The aim is to find the share of Se replaced by S at which the lattice parameter c of Zn3CdTeSe3 (Pmm2) reaches 11.69 Å, within 0.02 Å. Calculations with PBE+D3(BJ) in CP2K 2026.2 answer this. The calculations are available only at the following settings: 0, 33.3, 66.7, 83.3 and 100 %.

The first run, at 66.7 %, gives 11.55 Å. Since the value is too low and one run gives no direction, the next run is at 100 %. It yields 11.38 Å. The last two runs suggest, by a linear estimate, a setting of about 39 %. The closest available one is 33.3 %. It gives 11.69 Å. The target was 11.69 Å, and this result lies within the tolerance. The search therefore ends.